The question to be answered is at which biaxial strain in the (100) plane the median optical transition energy of Mg2SiSnAs4 (I-4) reaches 5.453 eV, within 0.008 eV. It is answered by calculations with mTASK in VASP. The crystal structures had been relaxed with HSE06 before these calculations were made. Calculations can be carried out at the following settings only: -2, -1, 0, +1 and +2 %.

First, the calculation is carried out at 0 %. The result is 5.437 eV. The value falls short of the target, but one run does not show which way to go. A further run at +2 % is made, and 5.342 eV is obtained.

The result moved away from the target. A run is therefore made on the other side, at −2 %, and 5.498 eV is obtained. From a linear estimate based on the last two results, the target should be reached near −0.8 %. The run is therefore made at −1 %, the closest setting available, and 5.476 eV is obtained. The search is ended without success. Although 5.453 eV is bracketed by the results for −1 % and 0 %, both lie outside the tolerance. The best available setting is 0 %, with 5.437 eV, while interpolation suggests that the target would be reached at about −0.4 %.

For reference, every run is summarized below in the order of execution.

\begin{tabular}{lr}
\hline
strain (\%) & median optical transition energy (eV) \\
\hline
0 & 5.437 \\
2 & 5.342 \\
-2 & 5.498 \\
-1 & 5.476 \\
\hline
\end{tabular}